The aim was to find, among 9 crystals that contain phosphorus, one whose band gap is 0.167 eV to within 0.030 eV. I used rev-vdW-DF2 in CP2K 2026.2 and calculated one candidate at a time. The crystal structures come from an earlier relaxation with PBE. Below, each candidate is listed with its known mean atomic mass.

| candidate | structure | mean atomic mass (u) |
|---|---|---|
| RuP2 | Pnnm | 54 |
| Ga2In3AsP4 | R3m | 68 |
| Cu3Bi2PS6 | P-3m1 | 69 |
| Na3Bi2PS6 | P-3m1 | 59 |
| Ga4InAs2P3 | R3m | 64 |
| MoP | WC type | 63 |
| AlInAsP | P3m1 | 62 |
| AlIn2AsP2 | Imm2 | 66 |
| BaNa2MgPNO8 | P3 | 27 |

For crystals that contain phosphorus, earlier results indicate that a higher mean atomic mass mostly goes with a smaller value of band gap, and I chose the candidates with this in mind.

The first candidate is BaNa2MgPNO8, and its band gap comes out as 4.392 eV. That is too high, so I turned next to a crystal with a higher mean atomic mass: AlIn2AsP2, whose mean atomic mass is 66 u. It gives 0.774 eV. Since the result is too high, the next candidate has a higher mean atomic mass. I chose Cu3Bi2PS6 (69 u), which gives 0.000 eV. A straight line through the last two results puts the target at a mean atomic mass of about 68 u. Of the remaining candidates, Ga2In3AsP4 comes closest (68 u), and it gives 0.169 eV. This crystal meets the target of 0.167 eV, and I ended the search here.